### Finding the strain along [111] under uniaxial stress that gives AlCo (CsCl type) a chosen Fermi velocity

The strain along [111] under uniaxial stress is varied until the Fermi velocity of AlCo (CsCl type) comes to 3.060 ×10⁵ m/s, within 0.006 ×10⁵ m/s. The runs use PBE in FLEUR MaX-R8.1. The structures were relaxed with a different method, PBEsol, before these calculations. Only 0, +1.5, +3 and +4.5 % are possible as settings for the runs.

A first run at 0 % gives 3.184 ×10⁵ m/s. The first run used a setting at one end of the range, and its result was too high. Only settings on one side of it remain. The next run uses +3 % and gives 3.087 ×10⁵ m/s. A straight line through the last two runs reaches the target at about +3.8 %. The nearest available setting is +4.5 %, which gives 3.056 ×10⁵ m/s. This is within the tolerance. The search is complete.